## Finding the share of Pt replaced by Au that gives Pt (fcc) a chosen mean nearest-neighbour distance

The question here is at which share of Pt replaced by Au the mean nearest-neighbour distance of Pt (fcc) reaches 2.7961 Å, within 0.0050 Å. I answered it with PET-OMAD-S calculations in UPET. Results can be computed for 0, 25, 50, 75 and 100 %, but not for any other setting.

The first calculation is at 75 %. The result is 2.8501 Å. So far the value is too high. A single run cannot show the direction. The next run is at 25 %. It gives 2.7964 Å. The result matches 2.7961 Å within the tolerance. So the search stops after two runs.